**A worked search: band gap across crystals of three elements**

Among 10 crystals of three elements, we look for a band gap of 0.6 eV. Anything within 0.1 eV will do. The band gap comes from revTPSS calculations in VASP, done for one candidate after another.

We already know the mean nearest-neighbour distance of every candidate from earlier calculations. Here they are.

\begin{tabular}{lrr}
\hline
candidate & structure & mean nearest-neighbour distance (Å) \\
\hline
GaNi6Si & P4/mmm & 2.439 \\
AlCu2Pt & P2/m & 2.577 \\
LaScO3 & cubic perovskite & 2.200 \\
Al3BAs4 & P-43m & 2.268 \\
In2Ni6C & Fm-3m & 2.067 \\
Si3CO8 & C2/m & 1.662 \\
Pb3Te2Se & P-3m1 & 3.163 \\
Al6CuIr & P-6m2 & 2.484 \\
CoPtSi & half-Heusler & 2.358 \\
HfSiO4 & R-3m & 1.953 \\
\hline
\end{tabular}

We can use a trend seen in crystals of three elements. Those with a larger mean nearest-neighbour distance mostly have a smaller band gap.

We begin with HfSiO4. Its calculated band gap is 1.7 eV.

Above the target, so the next candidate should have a larger mean nearest-neighbour distance. Al3BAs4, at 2.268 Å, gives 0.6 eV.

So this is the crystal that matches the target of 0.6 eV. The search ends.